For Mg3Zn4Se4S3 (Imm2), the biaxial strain in the (001) plane giving a density of 3.920 g/cm³ within 0.007 g/cm³ is searched for, using SevenNet-l3i5 as implemented in SevenNet. The settings considered here are restricted to -4.5, -3, -1.5 and 0 %.

The search is begun at 0 %, where 3.777 g/cm³ is found. It is known that stretching a crystal usually lowers its density. With the current value too low, the calculation was therefore repeated at -1.5 %, which yielded 3.819 g/cm³. A linear estimate from the last two runs places the target near -5.1 %. The closest setting available is -4.5 %, and it yields 3.922 g/cm³. The result is therefore sufficiently close to the target of 3.920 g/cm³, and no further runs were needed.

For reference, the runs discussed above are collected in the table below in the sequence in which they were carried out.

| strain (%) | density (g/cm³) |
|---|---|
| 0 | 3.777 |
| -1.5 | 3.819 |
| -4.5 | 3.922 |